The question addressed is which of 16 crystals of space group P6_3/mmc has a formation energy of −2.61 eV/atom, within 0.10 eV/atom. The formation energy is calculated one candidate at a time with SevenNet-0 in SevenNet.

Known values of the mean atomic mass are available for every candidate, as listed here.

```
candidate,mean atomic mass (u)
GaInS3,56.1
Nb2Al,70.9
AlInO3,38.0
MnNi2Sb,73.5
NaFeSn,65.8
ZrRu2,97.8
CrMoN2,44.0
InNiAu,123.5
LaF3,49.0
TaPd3,125.1
ScInS3,51.2
ScZn4InO7,41.0
MgO,20.2
Pt2Sn3,149.3
Pd2Si,80.3
Ba3SrNb2O9,55.3
```

Earlier results for crystals of space group P6_3/mmc show that those with a higher mean atomic mass mostly have a higher formation energy. This trend is used to guide the choice of candidates.

A first calculation was made for NaFeSn, giving 0.34 eV/atom. Since the result was too high, MgO was chosen next for its lower mean atomic mass of 20.2 u. A value of −2.67 eV/atom was obtained. This crystal is therefore taken to be the one sought, and the search is concluded after two runs.